Target for this search: a maximum zone-centre phonon frequency without LO shift of 168.09 cm⁻¹, within 10.00 cm⁻¹, among 12 crystals that contain copper. Candidates are calculated in turn with PET-OMAD-S in UPET. The mean atomic mass is already known for each candidate and is listed below.

| candidate | structure | mean atomic mass (u) |
|---|---|---|
| Cu2AgPd | P4/mmm | 85.35 |
| LiCuRhBi | F-43m | 95.59 |
| Zr2ZnCuSi4 | P-4m2 | 52.96 |
| CoCuAgSn | Pmmm | 87.26 |
| In3Cu3Sn2 | P4mm | 96.56 |
| Hf4CuAu | C2/m | 162.41 |
| AlCuIr | Imma | 94.25 |
| CuIr | P4/mmm | 127.88 |
| Cu2HgSiS4 | I-42m | 60.50 |
| ScCu2Si2 | I4/mmm | 45.64 |
| ZnCu2GeSe4 | I-42m | 72.62 |
| YCuAsP | P4/nmm | 64.59 |

For crystals that contain copper, earlier results indicate that maximum zone-centre phonon frequency without LO shift mostly falls where mean atomic mass is higher. The search uses this to pick candidates. The search begins with YCuAsP, which gives 294.05 cm⁻¹. Too high. Next is AlCuIr, whose mean atomic mass of 94.25 u is higher, with a result of 542.20 cm⁻¹. The result for AlCuIr moved away from the target, against the rule of thumb, so mean atomic mass is not all that counts. The search goes on. Since the result is above the target, Hf4CuAu is chosen next for its higher mean atomic mass of 162.41 u. Its result is 165.70 cm⁻¹. That matches 168.09 cm⁻¹ closely enough, so the search stops after three runs.